### Screening crystals that contain gallium by minimum direct gap

This search looked for a minimum direct gap of 1.81 eV, within 0.09 eV, among 13 crystals that contain gallium. The minimum direct gap was computed candidate by candidate with PBEsol in SIESTA. The table below records the formation energy of each candidate, taken from earlier calculations.

| candidate | structure | formation energy (eV/atom) |
|---|---|---|
| GaN | rock salt | −0.34 |
| Al2GaAsP2 | Imm2 | −0.48 |
| AlGaAu2O4 | R-3m | −1.59 |
| Ga4SbAs2P3 | Cm | −0.13 |
| Sc2GaIn2N5 | R3m | −0.96 |
| NbGaC2 | P6_3mc | 0.37 |
| GaP | Pa-3 | −0.25 |
| GaInCu2Te4 | I-4 | −0.14 |
| AlGa2As3 | P-4m2 | −0.37 |
| GaAgSiSe4 | I-4 | −0.41 |
| Al2GaSbAs2 | I-4m2 | −0.28 |
| Sc7GaN8 | Pmm2 | −1.78 |
| LuGaO3 | Imm2 | −2.72 |

Among crystals that contain gallium, a higher formation energy had mostly gone with a smaller minimum direct gap in earlier results. The search used this as a guide, within crystals that contain gallium only.

The search began with NbGaC2, which gave 0.88 eV. The result lay below the target. The next candidate, Al2GaAsP2, had a lower formation energy (−0.48 eV/atom) and gave 1.50 eV. From the last two points, a straight line gave about −0.91 eV/atom for the formation energy at the target. Sc2GaIn2N5, with −0.96 eV/atom, was nearest among those left and gave 1.84 eV. This crystal met the target, so the search stopped here.